# Finding the strain along [001] under uniaxial stress at which Si2GeO6 (C222) reaches a target uniaxial stress

We look for the strain along [001] under uniaxial stress at which Si2GeO6 (C222) has a uniaxial stress of 0.9 GPa. A difference of 0.2 GPa is allowed. The runs use PET-OMat-S in UPET. The choice is limited to -2, -1, +1 and +2 %. A run at a setting in between is not possible.

We start at -2 %. The result is -1.5 GPa.

So far the result is too low. Because more stretching needs more tensile stress, the next setting is +1 %. It gives 0.8 GPa.

That is within the tolerance, so the search stops here.